Among 8 crystals that contain silver, I wanted one with an effective electron mass of 0.511 mₑ, to within 0.010 mₑ. The effective electron mass was calculated with PW91 in FLEUR for one candidate at a time. Structure relaxation was done earlier with PBE, and I kept those structures here.

From earlier calculations I have the band gap for every candidate:

```
candidate   structure  band gap (eV)
K4AgAuBi2        C2/m            0.8
Ag2SiF6         Fm-3m            2.4
LiAg3I4          C2/m            1.2
LiAg3Cl4         C2/m            1.5
CsKAgSbCl6      F-43m            1.3
LiAgCl2        Pmn2_1            2.4
CsAgF2           R-3m            2.0
K2AgBi           Cmcm            0.7
```

I chose the next candidate using a trend from earlier results for crystals that contain silver: where the band gap is larger, the effective electron mass is mostly larger as well.

For CsAgF2, the first one I calculated, the effective electron mass is 0.473 mₑ. That is too low, so next is a crystal with a larger band gap: Ag2SiF6, with 2.4 eV. It gives 0.507 mₑ. That matches the target of 0.511 mₑ within the tolerance, so this crystal is the one, found after two runs.